BaZnF4 (R-3m): adjusting pressure to reach a wanted density

At what pressure does the density of BaZnF4 (R-3m) come to 5.68 g/cm³, within 0.06 g/cm³? Calculations with PBEsol in VASP will settle this. We should keep in mind that runs can only be made at the following settings: 0, 5, 10 and 15 GPa.

At 0 GPa, the starting point, the result is 5.17 g/cm³. The value so far is too low. Since pressure raises the density, the next setting should lie on the side this indicates, and so we take 5 GPa, which gives 5.47 g/cm³. The straight line through the two most recent results crosses the target close to 8.5 GPa. So we run at 10 GPa, the nearest setting, and get 5.72 g/cm³. That meets the tolerance, and we can stop after three runs.

Set out in sequence, the runs just described are as follows.

| pressure (GPa) | density (g/cm³) |
|---|---|
| 0 | 5.17 |
| 5 | 5.47 |
| 10 | 5.72 |